Target: an effective hole mass of 3.53 mₑ, within 0.10 mₑ. The candidates are 9 crystals that contain indium. We run revPBE calculations in GPAW, one crystal after another. The geometries come from an earlier relaxation with PBEsol.

We already have minimum direct gaps for all candidates from earlier calculations. They are listed below.

```
candidate           minimum direct gap (eV)
AlGa4InN6 (P3m1)                        1.1
Al2GaInO6 (Cm)                          3.1
Al2GaIn3N6 (Cm)                         0.8
AlInO3 (R3c)                            2.6
Al2InN3 (Cc)                            2.1
Al4GaIn7N12 (P3m1)                      0.5
ScInN2 (P-4m2)                          2.1
AlInCu2Te4 (I-4)                        0.7
AlGaInP3 (P3m1)                         1.3
```

We pick candidates using earlier results for crystals that contain indium. In that group, minimum direct gaps and effective hole masses mostly rise together.

1. We start with AlGaInP3. The result is 0.27 mₑ.
2. This is too low. So we pick a crystal with a larger minimum direct gap: Al2GaInO6, at 3.1 eV. It gives 3.58 mₑ.

The target is met by Al2GaInO6, which gives 3.58 mₑ, after two runs.